# Matching a desired band gap within crystals that contain hafnium

The question is which of 10 crystals that contain hafnium has a band gap of 2.82 eV, within 0.10 eV. Candidates were calculated one after another with PW91 using GPAW.

The candidates are listed below together with their mean nearest-neighbour distance, as determined in earlier calculations.

```
candidate          structure  mean nearest-neighbour distance (Å)
HfTaC2                P4/mmm                               2.2740
Zr3HfS8                P-4m2                               2.5468
SrHfO3      cubic perovskite                               2.2472
HfTiPb2O6               Amm2                               2.0278
HfSnO4                  Cmmm                               2.0897
HfSnTe2Se2                C2                               2.6166
HfBe5                 P6/mmm                               2.2391
HfSiO4                  Cmmm                               1.8670
HfCo               CsCl type                               2.7399
HfSiC2                  P3m1                               1.9867
```

Earlier results for crystals that contain hafnium show that those with a larger mean nearest-neighbour distance mostly have a smaller band gap. This relation was used to guide the choice of candidates. The search was begun with HfSnTe2Se2, for which 0.43 eV was obtained. As the value fell short of the target, HfTiPb2O6, whose mean nearest-neighbour distance is smaller at 2.0278 Å, was calculated next and gave 2.81 eV. This crystal was therefore identified as the one sought, after two runs.